The question addressed here is what biaxial strain in the (0001) plane gives GaN (wurtzite) a band gap of 1.96 eV, to within 0.01 eV. Each step is a calculation with PBEsol+D3(BJ), carried out in SIESTA 5.4.2. The available settings are limited to -0.5, 0, +0.5 and +1 %.

Starting at +1 %, the value obtained is 1.87 eV. An undershoot at the very first run, which used the outermost setting, leaves a single direction open. Moving one step in that direction, to +0.5 %, gives 1.94 eV. Still short of the target, though heading the right way. Continuing to -0.5 % gives 1.98 eV. From a linear estimate the target should lie at roughly 0.00 %. The run is made at 0 %, the closest available setting, and returns 1.96 eV. This meets the target within the tolerance, and the search finished after four runs.